Selection of crystals of space group Cm that contain tin by Young's modulus

The objective is to find, among 11 crystals of space group Cm that contain tin, a crystal whose Young's modulus is 113.41 GPa within 9.00 GPa. Each candidate is calculated separately with PBE in the unnamed plane-wave code.

The following table summarises the volume per atom of the candidates, taken from earlier calculations.

| candidate | volume per atom (Å³) |
|---|---|
| Sn4Se5S3 | 26.8 |
| Si6Ge2SnC3 | 16.9 |
| Si5GeSn2 | 24.3 |
| HfGe2SnO8 | 12.5 |
| Si10SnC | 19.5 |
| Sn4Te2SeS5 | 27.6 |
| SiGe2Sn3C6 | 14.0 |
| Si2GeSn3C6 | 13.7 |
| Zn2SiSnO6 | 12.4 |
| Si5Sn2Pb | 26.3 |
| Si2SnC3 | 12.3 |

For crystals of space group Cm that contain tin, earlier results indicate that the Young's modulus is mostly lower where the volume per atom is larger. This trend is used to select the next candidate.

For Si2SnC3, the first candidate, the calculated Young's modulus is 317.08 GPa. The result lies above the target, so Si5Sn2Pb is taken next because of its larger volume per atom of 26.3 Å³. It gives 86.28 GPa. Using a linear estimate from the last two results, the target corresponds to a volume per atom of about 24.7 Å³. Si5GeSn2 is closest with 24.3 Å³, and its calculation yields 108.09 GPa. This is the crystal that was sought, and the search ends.